For Si5Pb3 (Pmm2), the aim is to find the strain along [100] under uniaxial stress at which the uniaxial stress comes to 0.427 GPa within 0.050 GPa. Calculations with PBEsol, carried out in the unnamed plane-wave code, settle the matter. It should be kept in mind that the available settings are restricted to -1, -0.5, +0.5 and +1 %, and no calculation can be performed between or beyond them.

The search opens with a run at +0.5 %, which gives 0.226 GPa. It is known that more stretching needs more tensile stress. With the current value too low, this fixes the side on which the search must continue, and the run with +1 % returned 0.409 GPa. That is close enough to 0.427 GPa, so no further run is needed.